Which pressure brings Ni3Pd3Si2Ge (P-6) to the wanted mean nearest-neighbour distance?

Our target is a mean nearest-neighbour distance of 2.3465 Å for Ni3Pd3Si2Ge (P-6), within 0.0020 Å. We vary the pressure and calculate each setting with PBEsol in Quantum ESPRESSO. At present the workflow accepts just the settings 0, 4, 8, 12 and 16 GPa.

We start at 0 GPa and get 2.3673 Å. The current value is too high, and pressure usually brings the atoms closer together. The next run therefore uses 8 GPa and returns 2.3415 Å.

The next run, at 4 GPa, lies between 0 GPa and 8 GPa, whose results enclose the target. It gives 2.3539 Å. The search ends without a match. Settings 4 GPa and 8 GPa are neighbours and enclose 2.3465 Å, yet both miss the tolerance. Of the two, 8 GPa gives the closer value, 2.3415 Å, and a linear estimate places the target near 6.4 GPa.

For reference, the table below gives each run described so far, in the order of execution.

| pressure (GPa) | mean nearest-neighbour distance (Å) |
|---|---|
| 0 | 2.3673 |
| 8 | 2.3415 |
| 4 | 2.3539 |